The question here is at which pressure the lattice parameter b of Hf4Ta3 (Imm2) reaches 4.605 Å, to within 0.003 Å. We answer it with AM05 calculations in SIESTA. We can run calculations at 0, 3, 6 and 12 GPa and at no other settings.

Starting at 3 GPa, the result is 4.624 Å. The current value is too high. It is known that pressure usually shortens the lattice parameters, so 6 GPa is the sensible next step. The run at 6 GPa gives 4.605 Å. That is close enough to the target of 4.605 Å, and the search stops after two runs.